Among 9 crystals of three elements, which one has an effective hole mass of 1.07 mₑ, to within 0.04 mₑ? Candidates are calculated one after the other with LDA in CP2K. All calculations were performed on structures that had been relaxed beforehand with PBEsol.

For all candidates, the band gap has already been calculated. The values are collected below.

<table>
<tr><th>candidate</th><th>structure</th><th>band gap (eV)</th></tr>
<tr><td>Al3GaO6</td><td>R3</td><td>4.7</td></tr>
<tr><td>CaZn2As2</td><td>P-3m1</td><td>0.4</td></tr>
<tr><td>Al3InAs4</td><td>Pm</td><td>1.1</td></tr>
<tr><td>Y3InN4</td><td>I4/mmm</td><td>0.8</td></tr>
<tr><td>Al3InN4</td><td>Pm</td><td>2.2</td></tr>
<tr><td>Si2GeN4</td><td>Pm</td><td>3.9</td></tr>
<tr><td>CaMoS4</td><td>I4_1/a</td><td>0.4</td></tr>
<tr><td>Al3InP4</td><td>Pm</td><td>1.5</td></tr>
<tr><td>B3AsN2</td><td>I-4m2</td><td>0.8</td></tr>
</table>

Among crystals of three elements, a larger band gap has mostly been found together with a larger effective hole mass in earlier results, and the search is directed accordingly.

Starting with Al3InP4, the result obtained is 0.36 mₑ. Being below the target, this result points to a crystal with a larger band gap. Si2GeN4, whose band gap is 3.9 eV, gives 1.09 mₑ. This crystal meets the criterion, and no further candidates need to be examined.